We look for the share of O replaced by Se that brings the refractive index at 589 nm of MgO (rock salt) to 2.53, allowing a deviation of 0.04. Each run uses HSE06 in VASP 6.6.1. We are restricted to runs at 0, 25, 75 and 100 %.

At 75 %, the first calculation gives 2.36. The value is below the target. With only one run, the direction is not yet known, so we try 0 % as well and obtain 1.65. A linear estimate based on the last two runs gives about 93 %. Running at the nearest setting, 100 %, yields 2.51. This is within the tolerance of the target, so the search ends here.